### Matching a wanted effective hole mass among crystals of three elements

The search covers 8 crystals of three elements. The goal is an effective hole mass of 1.0 mₑ, within 0.1 mₑ. One by one, candidates get a PBE calculation in VASP. Past calculations have worked out the band gap for each of these crystals. The table below collects them.

```
candidate         band gap (eV)
Ba4Se3O (Pm-3m)           1.385
ScAl3N4 (P-43m)           3.248
TaBiO4 (Cmc2_1)           2.498
ScInN2 (P-4m2)            1.199
LaLuSe3 (P2_1/m)          1.460
Li3PSe4 (I-42m)           1.881
Pb4Te3Se (P3m1)           1.017
Zr4SeS7 (R3m)             0.384
```

For crystals of three elements, earlier results point one way. When the band gap is larger, the effective hole mass is mostly larger too. That helps decide which candidate to try.

The search begins with Pb4Te3Se. The calculation gives 0.4 mₑ.

That falls short. Next is TaBiO4, whose band gap is larger at 2.498 eV. The calculation yields 1.4 mₑ.

A straight line through the last two results puts the target at a band gap of about 1.906 eV. Of the crystals left, Li3PSe4 comes closest, at 1.881 eV. It gives 1.0 mₑ.

This is the crystal the search was looking for.